The aim was to find the isotropic strain that brings the shortest interatomic distance of Sr3BiN (Pm-3m) to 2.523 Å, within a tolerance of 0.006 Å, on the basis of r2SCAN calculations carried out in the unnamed code. Runs can be carried out only at -3.34, -2.35, 0 and +1.59 %, with no intermediate settings.

A first calculation at 0 % gives a value of 2.612 Å. With the current value too high, the choice of the next setting follows from the fact that stretching the lattice lengthens the bonds. Accordingly, -3.34 % is calculated next and yields 2.525 Å. Since this is within the tolerance, the search is complete after two runs.